Finding the pressure that gives CsKCr4As4 (C2/m) the volume per atom we want

To find the pressure at which the volume per atom of CsKCr4As4 (C2/m) comes to 19.93 Å³ (within 0.08 Å³), I did a series of PET-OMat-S calculations with UPET. The setup allows runs at 0, 1, 2, 3 and 4 GPa, but not at any other setting.

At 0 GPa, the first result was 21.23 Å³.

With the current value too high, and given that pressure lowers the volume per atom, the sensible next step was 1 GPa. It produced 20.64 Å³.

From a linear estimate through the last two runs, the target should be at about 2.2 GPa. At 2 GPa, the nearest available setting, the result was 20.21 Å³.

Drawing a straight line through the last two results puts the target near 2.7 GPa, so I went to the closest setting, 3 GPa, and got 19.88 Å³.

That was close enough, so the search ended after four runs.